Which of the crystals of space group I-4m2 that contain sulfur has the wanted band gap

The task is to find, among 13 crystals of space group I-4m2 that contain sulfur, one with a band gap of 1.5 eV ± 0.1 eV. Candidates are calculated one by one with r2SCAN in VASP. The candidates and their mean nearest-neighbour distances from earlier calculations are listed in the table.

| candidate | mean nearest-neighbour distance (Å) |
|---|---|
| Cd4TeSeS2 | 2.73 |
| Zn5Se2S3 | 2.37 |
| MgZn2SeS2 | 2.39 |
| Be2Cd3Se4S | 2.44 |
| TlAgS2 | 2.62 |
| ZnHg2S3 | 2.46 |
| CdPbSeS | 2.75 |
| Zn5SeS4 | 2.35 |
| Sn4TeSeS2 | 2.91 |
| MgScS2I | 2.56 |
| Zn2CdS3 | 2.37 |
| Hg5TeSe2S2 | 2.65 |
| Cd5TeSe2S2 | 2.63 |

Among crystals of space group I-4m2 that contain sulfur, those with a larger mean nearest-neighbour distance mostly have a smaller band gap. Earlier results show this. The search uses it.

The first candidate is Hg5TeSe2S2. Its band gap comes out at 0.0 eV. The result lies below the target. Next is Zn5Se2S3, with a smaller mean nearest-neighbour distance of 2.37 Å. It gives 2.2 eV. A straight line through the last two results reaches the target at a mean nearest-neighbour distance near 2.46 Å. The closest candidate still left is ZnHg2S3 (2.46 Å), which gives 0.5 eV. By a straight line through the last two results, the target lies near a mean nearest-neighbour distance of 2.41 Å. MgZn2SeS2 comes closest among the rest (2.39 Å) and gives 2.6 eV. Joining the last two results with a straight line gives a target mean nearest-neighbour distance of about 2.43 Å. Next is Be2Cd3Se4S, the closest left at 2.44 Å. It gives 1.5 eV. This is the crystal that was sought. The search ends.